A search among crystals that contain fluorine for a chosen band gap

I searched 14 crystals that contain fluorine for a band gap of 2.87 eV, allowing 0.30 eV. The calculations were made with LDA in FLEUR, one candidate after another. The crystal structures had been relaxed beforehand with r2SCAN. For all candidates the mean atomic mass was already available, as follows:

| candidate | mean atomic mass (u) |
|---|---|
| MgF2 (P4_2/mnm) | 21 |
| Sn2OF5 (C2/m) | 44 |
| Ca2OF2 (Cmmm) | 27 |
| TaClF3 (cubic perovskite) | 55 |
| CaF2 (rutile) | 26 |
| KCdF3 (cubic perovskite) | 42 |
| CaHgBiF (P4/nmm) | 117 |
| LiAu2F4 (spinel) | 68 |
| MgZnF4 (I4_1md) | 28 |
| CuGePF (P4/mmm) | 47 |
| Ag5Br4F (I4/mmm) | 88 |
| CaF2 (Pnnm) | 26 |
| MgF2 (rutile) | 21 |
| Cs2AgBiF6 (Fm-3m) | 70 |

The search was guided by a trend seen in earlier results for crystals that contain fluorine, namely that a higher mean atomic mass mostly comes with a smaller band gap.

The first candidate was MgF2 (rutile), for which the band gap came out as 6.86 eV. This value is too high. A higher mean atomic mass was called for, so I chose LiAu2F4, at 68 u, which gave 0.00 eV. A straight line through the last two results puts the target at a mean atomic mass of about 48 u. Of the candidates left, CuGePF comes nearest, at 47 u, and it gave 0.00 eV. Since this falls short of the target, I turned to a crystal with a lower mean atomic mass, namely CaF2 (rutile) (26 u), and obtained 6.49 eV. A linear estimate from the last two results gives a mean atomic mass of about 38 u. The closest remaining candidate is KCdF3, with 42 u, which gave 2.78 eV. This is the crystal I was looking for, so the search ends here.